Which of 12 crystals that contain titanium has a formation energy of -0.65 eV/atom within 0.06 eV/atom? The formation energy is calculated with r2SCAN in the unnamed plane-wave code, one candidate at a time.

Values of mean nearest-neighbour distance for all candidates, taken from earlier calculations, are as follows.

<table>
<tr><th>candidate</th><th>structure</th><th>mean nearest-neighbour distance (Å)</th></tr>
<tr><td>ZrHfTiN3</td><td>Imm2</td><td>2.20</td></tr>
<tr><td>HfTiN2</td><td>P4/mmm</td><td>2.20</td></tr>
<tr><td>Ti2NbMoN4</td><td>Cmmm</td><td>2.15</td></tr>
<tr><td>HfTi2MoSi4</td><td>Pm</td><td>2.49</td></tr>
<tr><td>Ti2N2O</td><td>I4/mmm</td><td>1.88</td></tr>
<tr><td>HfTiNi2Sn2</td><td>Pmn2_1</td><td>2.56</td></tr>
<tr><td>ZrTiW2N4</td><td>I-4m2</td><td>2.15</td></tr>
<tr><td>CaTi2PbSeO5</td><td>Amm2</td><td>2.02</td></tr>
<tr><td>SrTiGa2O6</td><td>P4/mmm</td><td>2.03</td></tr>
<tr><td>Ti2CuAg</td><td>P3m1</td><td>2.70</td></tr>
<tr><td>TiTaN2</td><td>Imm2</td><td>2.16</td></tr>
<tr><td>Ti3Al2RuN2</td><td>P3m1</td><td>2.24</td></tr>
</table>

Previous results for crystals that contain titanium link a larger mean nearest-neighbour distance mostly to a higher formation energy, and the choice is based on this.

Ti2N2O comes first and gives -2.18 eV/atom. Since the result is too low, we turn to a larger mean nearest-neighbour distance and take Ti3Al2RuN2 (2.24 Å). It gives -0.92 eV/atom. A larger mean nearest-neighbour distance should raise the result, so HfTiNi2Sn2 (2.56 Å) is calculated next, giving -0.63 eV/atom. This crystal matches the target of -0.65 eV/atom within tolerance and is the one sought, found after three runs.